Among 13 crystals that contain molybdenum, one with a density of 9.37 g/cm³, within 0.40 g/cm³, is sought. Calculations use EAM in LAMMPS, one candidate per run. The table gives the known mean atomic mass of every candidate.

| candidate | structure | mean atomic mass (u) |
|---|---|---|
| W6Mo | R-3 | 171.3 |
| W7Mo | Pm-3 | 172.9 |
| TiCu2Mo | Pmn2_1 | 67.7 |
| ZrNi6Mo | Pmm2 | 67.4 |
| Ta3CoW2Mo3 | R3 | 139.7 |
| Ta2Mo3 | Fmmm | 129.9 |
| WMo2 | I4/mmm | 125.2 |
| W3Mo5 | Im-3m | 128.9 |
| AgPtMo6 | Pm-3 | 109.8 |
| AgMo | CsCl type | 101.9 |
| FeNi2Mo2 | C2/m | 73.0 |
| PtMo | P4/mmm | 145.5 |
| TiMo | Imma | 71.9 |

Earlier results for crystals that contain molybdenum mostly pair a higher mean atomic mass with a higher density. The next candidate is chosen on that basis.

AgMo is calculated first and gives 10.30 g/cm³. The result is above target. Next is FeNi2Mo2, with a lower mean atomic mass of 73.0 u, giving 9.10 g/cm³. That meets the target within the tolerance. This crystal is the one sought, and the search ends here.